The runs below seek the pressure at which LaZnSbO (P4/nmm) has a density of 7.04 g/cm³, within 0.01 g/cm³. All of them were carried out with PBEsol in the unnamed code. The settings available for runs are 0, 0.3, 0.7 and 1.5 GPa, and each run uses exactly one of them.

Starting at 0 GPa, the value obtained is 6.88 g/cm³. The value so far was too low, and since pressure raises the density, the search moved to 0.7 GPa, which gave 6.95 g/cm³. Drawing a straight line through the two most recent results puts the target at about 1.60 GPa. The closest setting that can be used is 1.5 GPa, which gives 7.04 g/cm³. This is within the tolerance of the target, so the search ended here after three runs.